Locating the pressure at which ZnInCuSb2 (Pmmm) attains a prescribed volume per atom

This section follows a search for the pressure that gives ZnInCuSb2 (Pmmm) a volume per atom of 21.9 Å³, within 0.1 Å³, the volume per atom being calculated with r2SCAN in the unnamed plane-wave code. The search is confined to the settings 0, 1.5, 3 and 6 GPa, since these are the only ones at which a run can be made.

Starting at 0 GPa, one obtains 22.9 Å³.

It is known that pressure lowers the volume per atom. With the current value too high, this fixes the side on which the search must continue, and the run with 3 GPa returned 21.9 Å³. The result falls within the tolerance of the target, and the search is complete after two runs.